We look for the pressure that gives CaSnB2O6 (R-3) a lattice parameter c of 15.957 Å, within 0.040 Å. Each run is an optB88-vdW calculation in CP2K 2026.2. Runs were possible at a fixed set of settings only. These were 0, 3, 6 and 12 GPa.

At 12 GPa, the calculation gives 15.289 Å. It is known that pressure usually shortens the lattice parameters. With the value too low, the search turns to 3 GPa. The result there is 15.930 Å. That meets the target of 15.957 Å, so the search is over.